We seek the biaxial strain in the (0001) plane at which TiSnSe4 (P3m1) attains a density of 5.67 g/cm³ to within 0.01 g/cm³, determining it through PBE+D3(BJ) calculations in GPAW 26.7.0. Only the settings -1, 0, +1 and +2 % are accessible to the calculations, which restricts the comparison to these points.

A calculation at 0 % provides the starting value of 5.70 g/cm³. The result so far was too high, and since stretching a crystal usually lowers its density, the next run used +1 %, which gave 5.67 g/cm³. Since this meets the target of 5.67 g/cm³ within the tolerance, the search ended here, having required two runs in all.